The question: which of 9 crystals of space group P3_121 has a minimum direct gap of 3.70 eV, within 0.20 eV? We calculate the minimum direct gap with HSE06@PBE in GPAW, one candidate at a time. The geometries come from an earlier relaxation with PBE.

We start from the known mean atomic mass of each candidate:

```
candidate  mean atomic mass (u)
SnO2                       50.2
AlNO4                      17.5
BeF2                       15.7
S                          32.1
Se                         79.0
AlBiO4                     50.0
BeCl2                      26.6
BeBr2                      56.3
BaZnO2                     58.7
```

We can use a trend from earlier results. For crystals of space group P3_121, the minimum direct gap is mostly smaller where the mean atomic mass is higher. First up is BeF2, with a minimum direct gap of 10.61 eV. Since the result is above the target, we pick BaZnO2, with a higher mean atomic mass of 58.7 u. Result: 3.86 eV. That is within the tolerance, so the search is over.